## Which biaxial strain in the (001) plane brings V3GeN (Cmcm) to the target density?

We want the biaxial strain in the (001) plane that brings the density of V3GeN (Cmcm) to 6.625 g/cm³, allowing 0.009 g/cm³ either way. Calculations with CHGNet 0.3.0 in the chgnet package settle this. We can only run the calculation at 0, +1.2, +2.4 and +3.6 %.

To begin with, we calculate at 0 % and get 6.646 g/cm³.

So far the result is too high. We know that stretching a crystal usually lowers its density, and that points the search toward +1.2 %. The run with +1.2 % gave 6.599 g/cm³. The search ends without a match. Results for 0 % and +1.2 %, two neighbouring settings, fall on either side of 6.625 g/cm³, and neither is close enough. The nearest is 0 %, which gave 6.646 g/cm³. Interpolating linearly between them gives about +0.5 % for the target.